Search among nitrogen-doped crystals for a specified gap between filled and empty levels

To find which of 12 nitrogen-doped crystals has a gap between filled and empty levels of 0.55 eV within 0.04 eV, calculations with PBEsol in the unnamed code were carried out candidate by candidate.

Earlier calculations have provided the change in volume per atom for each candidate. These values are given below.

| candidate | crystal structure | defect | change in volume (%) |
|---|---|---|---|
| HgS | zinc blende | N-doped, cell of 32 atoms | −2.91 |
| Cs2O | Pnnm | N-doped, cell of 24 atoms | 0.62 |
| TiSiC2 | P3m1 | N-doped, cell of 48 atoms | −0.45 |
| KSrCO3F | P-6m2 | N-doped, cell of 42 atoms | 0.58 |
| Al2Ga2GeO8 | C2/m | N-doped, cell of 26 atoms | 0.91 |
| ZrSe2 | P2_1/c | N-doped, cell of 24 atoms | −3.19 |
| VTlO3 | Pbcm | N-doped, cell of 40 atoms | −0.40 |
| Al3GaO6 | Cm | N-doped, cell of 30 atoms | 0.89 |
| SrS | rock salt | N-doped, cell of 54 atoms | −1.06 |
| ZnGa2S4 | I-4 | N-doped, cell of 35 atoms | −1.81 |
| ZrO2 | rutile | N-doped, cell of 24 atoms | 0.86 |
| ThO2 | fluorite | N-doped, cell of 24 atoms | 0.39 |

Earlier results for nitrogen-doped crystals show that those with a larger change in volume per atom mostly have a larger gap between filled and empty levels. This relation was used to guide the choice of candidates.

First, N-doped HgS was calculated, yielding a gap between filled and empty levels of 0.00 eV. As the value fell short of the target, N-doped SrS, whose change in volume per atom is larger at −1.06 %, was calculated next and gave 0.00 eV. This result is too low, so a candidate with a larger change in volume per atom was taken next: N-doped Cs2O, with a change in volume per atom of 0.62 %. It gave 0.33 eV. A crystal with a larger change in volume per atom was needed after this low value, and N-doped Al2Ga2GeO8, at 0.91 %, was calculated, giving 1.02 eV. This result is too high, so a candidate with a smaller change in volume per atom was taken next: N-doped ZrO2, with a change in volume per atom of 0.86 %. It gave 0.56 eV. The search ended with N-doped ZrO2, whose value of 0.56 eV meets the target of 0.55 eV.